# A target effective hole mass among crystals that contain zirconium

We have 10 crystals that contain zirconium. We want one whose effective hole mass is 1.19 mₑ, give or take 0.06 mₑ. Candidates are calculated one by one with SCAN in VASP 6.6.1. The structures were relaxed beforehand with PBEsol. We start from known values. Earlier calculations give the minimum direct gap listed here for each candidate.

```json
[
  {"candidate": "ZrSn2Pb3O9", "structure": "Amm2", "minimum direct gap (eV)": 3.278},
  {"candidate": "ZrGeO4", "structure": "Cmmm", "minimum direct gap (eV)": 1.903},
  {"candidate": "Zr3HfO8", "structure": "P2", "minimum direct gap (eV)": 4.915},
  {"candidate": "ZrTiO4", "structure": "P2_1/m", "minimum direct gap (eV)": 3.822},
  {"candidate": "Zr5SiN8", "structure": "F-43m", "minimum direct gap (eV)": 1.282},
  {"candidate": "MgZrAl2O6", "structure": "P4/mmm", "minimum direct gap (eV)": 3.099},
  {"candidate": "ZrTiPb2O6", "structure": "I4mm", "minimum direct gap (eV)": 3.034},
  {"candidate": "La4Zr3O12", "structure": "R-3", "minimum direct gap (eV)": 4.475},
  {"candidate": "Sr3ZrSn2O9", "structure": "Cmmm", "minimum direct gap (eV)": 3.697},
  {"candidate": "ZrHf2Pb3O9", "structure": "Amm2", "minimum direct gap (eV)": 3.197}
]
```

For crystals that contain zirconium, earlier results link minimum direct gap and effective hole mass. Where the minimum direct gap is larger, the effective hole mass is mostly larger too. That steers the search. First up is ZrTiPb2O6, with a result of 0.52 mₑ. This is below the target. Next comes La4Zr3O12, whose minimum direct gap is larger: 4.475 eV. It gives 1.19 mₑ. That is the crystal we wanted. It took two runs.